Progress on a search of crystals that contain magnesium by shear modulus

Among 11 crystals that contain magnesium, we want one with a shear modulus of 19.6 GPa, accepting a deviation of up to 3.0 GPa. The candidates are run one by one with SevenNet-l3i5+D3(BJ) in SevenNet. Previous calculations supply the formation energy of each candidate. They are summarised in the following table.

```
candidate	formation energy (eV/atom)
Mg4ZnO5 (R-3m)	-2.5431
Mg4ZnCdO6 (Pm)	-2.2596
Mg3Cd3Se2S4 (Cm)	-1.0105
Mg2Zn6TeSeS6 (Cm)	-0.8750
MgZn5O6 (R3)	-1.6615
Mg3ZnSi2Sn2O12 (P1)	-2.2872
Mg4ZnCdTe6 (Cm)	-0.6568
Mg2PBr (R3m)	-0.8254
Mg3Sb2 (P-3m1)	-0.3387
Li2MgSb2O7 (I4/mmm)	-1.7398
Mg8TeSeS6 (Cm)	-1.3635
```

Among crystals that contain magnesium, a higher formation energy has mostly gone together with a lower shear modulus in earlier results. That trend helps decide which candidate to try next.

For the first candidate, Mg4ZnO5, the result is 94.9 GPa.

The result is above the target, which points to a crystal with a higher formation energy. Next is Mg2PBr (−0.8254 eV/atom), giving 9.8 GPa.

The last two results define a straight line that reaches the target at a formation energy of about −1.0232 eV/atom. Among those left, Mg3Cd3Se2S4 is closest (−1.0105 eV/atom), and its result is 35.0 GPa.

A linear estimate from the two most recent results gives a formation energy of about −0.8974 eV/atom. The nearest remaining crystal is Mg2Zn6TeSeS6, with −0.8750 eV/atom, and it gives 20.6 GPa.

With this value inside the tolerance, the search is complete and this crystal is the answer.